Using LDA in Quantum ESPRESSO, I look for the pressure at which the density of ZrZn2 (cubic Laves) equals 8.09 g/cm³, within 0.02 g/cm³. Runs are available at 0, 2.5, 5 and 7.5 GPa and at no other setting.

I begin with 0 GPa, which yields 7.95 g/cm³. With the value too low, I look at what we know: pressure raises the density. This points me to 2.5 GPa, and that run gives 8.09 g/cm³. This meets the target of 8.09 g/cm³ within the tolerance, and the search stops.